The question addressed here is which pressure yields a lattice parameter c of 7.414 Å for MgCdSn2O4 (Pm), within 0.010 Å. It is answered by MACE-MPA-0+D3(BJ) calculations in MACE 0.3.16. The set of settings for which runs are possible is limited to 0, 4, 8 and 12 GPa.

At 0 GPa, a value of 7.506 Å is obtained. The last value was found to be too high. This points to the side of 4 GPa, because pressure usually shortens the lattice parameters, and a value of 7.416 Å was obtained with that setting. The target value, 7.414 Å, is thus reached within the tolerance, and the search was stopped.